## Finding the biaxial strain in the (0001) plane that gives ScInN2 (R-3m) the wanted volume per atom

The task here is to find the biaxial strain in the (0001) plane at which ScInN2 (R-3m) has a volume per atom of 12.23 Å³, allowing 0.02 Å³ either way. The calculations use PET-OMat-S+D3(BJ) in UPET 0.3.1. The settings at which I am able to carry out runs are -0.75, 0, +0.75 and +1.5 %.

A run at 0 % comes first, and it yields 11.96 Å³. My result is too low at this point. Since stretching a crystal usually gives it more volume, the next setting should be +0.75 %. It gives 12.08 Å³. A straight line through the last two runs reaches the target at about +1.69 %. The nearest setting available is +1.5 %, which gives 12.22 Å³. This result lies within the tolerance of the target value, so no further run is needed.

I collect every run described above in the following table, in the order in which they were made.

| strain (%) | volume per atom (Å³) |
|---|---|
| 0 | 11.96 |
| 0.75 | 12.08 |
| 1.5 | 12.22 |